# Selecting from crystals of four elements by longitudinal speed of sound

Among 12 crystals of four elements, which one has a longitudinal speed of sound of 6.231 km/s (within 0.200 km/s)? We compute candidates singly with PET-OMAD-S in UPET 0.3.1. The table below lists the volume per atom for each candidate, taken from earlier calculations.

| candidate | volume per atom (Å³) |
|---|---|
| Al4SbAs2P (R3m) | 23.647 |
| LuYP2O8 (I-4m2) | 11.793 |
| Ca4InAuN2 (Amm2) | 20.288 |
| AlGaSeS2 (Cm) | 19.755 |
| AlGaBN3 (P3m1) | 9.252 |
| CdAg2GeTe4 (I-42m) | 31.393 |
| AlGa2InAs4 (I-42m) | 24.067 |
| Al2In4PN5 (Cm) | 15.018 |
| Mg2Cu2SnSb (P-4m2) | 19.368 |
| K5PS4Cl2 (Amm2) | 30.013 |
| Y3Sc2Al3N8 (Cm) | 11.312 |
| YGa4InN6 (Cm) | 12.984 |

Earlier results on crystals of four elements guide the search. In that group, crystals whose volume per atom is larger mostly have a lower longitudinal speed of sound.

We start with CdAg2GeTe4, which gives 3.302 km/s.

That is too low, so we take a crystal with a smaller volume per atom: Mg2Cu2SnSb, with 19.368 Å³. It gives 4.509 km/s.

We need a smaller volume per atom and take LuYP2O8, with 11.793 Å³. It returns 6.589 km/s.

A linear estimate from the last two results suggests a volume per atom of roughly 13.097 Å³. The closest remaining candidate is YGa4InN6 (12.984 Å³), which yields 6.254 km/s.

That matches the target 6.231 km/s within the tolerance, and the search stops at this crystal after four runs.